For NaH (rock salt), we look for the thickness of a film with (001) faces at which the minimum direct gap equals 4.95 eV to within 0.02 eV. Each run uses HSE06@PBE in GPAW 26.7.0. Structures used here come from earlier relaxations with r2SCAN. The available runs cover 7.2, 9.6, 11.9 and 14.3 Å and no other settings.

The search begins at 14.3 Å, which gives 4.76 eV.

Run one was made at the edge of the available settings. Its value was too low, which leaves settings on one side only. Setting 9.6 Å comes next and gives 4.95 eV. That meets the target of 4.95 eV within the tolerance. The search ends after two runs.